To establish the share of Ti replaced by Sc at which the longitudinal speed of sound of Ti (hcp) equaled 5.721 km/s to within 0.010 km/s, a series of PBEsol calculations was run in VASP. Only the settings 0, 50, 87.5 and 100 % were available for the calculations.

The search began at 0 %, which gave 6.133 km/s. An extreme setting was used first, and its result was too high. This left settings on one side only. Of these, 87.5 % was calculated next, with a result of 5.755 km/s. A linear estimate based on the last two runs gave about 95 %, and the next calculation was made at the nearest setting, 100 %. It gave 5.721 km/s. This value fell within the tolerance, so the search was concluded after three runs.